Screening crystals that contain aluminium for a target band gap

Target: a band gap of 1.919 eV, within 0.200 eV, among 10 crystals that contain aluminium. Candidates are calculated one at a time with r2SCAN0 in VASP. The crystal structures were relaxed beforehand with PBEsol. Candidates, with mean atomic mass as already known:

\begin{tabular}{lrr}
\hline
candidate & structure & mean atomic mass (u) \\
\hline
TaAlO4 & Cmmm & 45 \\
Al4InSb2As3 & Cm & 69 \\
AlAuTeS & I2\_12\_12\_1 & 96 \\
Al3As2P & Imm2 & 44 \\
AlPO4 & I-4 & 20 \\
KHf2AlO6 & Amm2 & 52 \\
ScAlO3 & R32 & 24 \\
AlInSbAs & Pmm2 & 85 \\
LaLuAl2O6 & R32 & 46 \\
LaSc2AlO6 & R3 & 35 \\
\hline
\end{tabular}

Guide for the choice: in earlier results on crystals that contain aluminium, those with a higher mean atomic mass mostly had a smaller band gap.

1. First candidate: Al4InSb2As3. Its band gap is 2.672 eV.
2. Above target. AlInSbAs, whose mean atomic mass is higher at 85 u, gives 1.801 eV.

This is the crystal that was sought. The search ends.